**Screening of sheets that contain sulfur for a target electron affinity**

From a set of 9 sheets that contain sulfur, a crystal with an electron affinity of 4.0 eV, within 0.1 eV, is to be found by successive WC calculations with GPAW. All calculations were carried out on structures previously relaxed with r2SCAN. The band gap of each candidate, as known from earlier calculations, is listed in the following table.

```
candidate,band gap (eV)
PtSnSe2S2,1.276
Sn2SeS3,1.038
Sc2Ge2S5,0.946
ZrSn2Se5S,0.376
Hf2SeS3,0.968
HfSn3Se2S6,0.455
ZrSn2S6,0.927
W2MoTe2Se2S2,1.379
ZrHfS4,1.062
```

The choice of candidates is guided by earlier results for sheets that contain sulfur, in which those with a larger band gap mostly show a smaller electron affinity.

ZrHfS4 is calculated first and gives 5.4 eV. The value exceeds the target, so a candidate with a larger band gap is chosen. For W2MoTe2Se2S2 (1.379 eV), 3.8 eV is obtained. Linear estimation based on the last two results indicates a band gap of roughly 1.339 eV. The candidate nearest to this, PtSnSe2S2 at 1.276 eV, results in 4.7 eV. The wanted crystal could not be located among the candidates examined. It is inferred from the results and the governing rule that its band gap lies between 1.276 eV and 1.379 eV, a range in which no untried candidate is found. Across the three runs performed, the closest value, 3.8 eV, was computed for W2MoTe2Se2S2.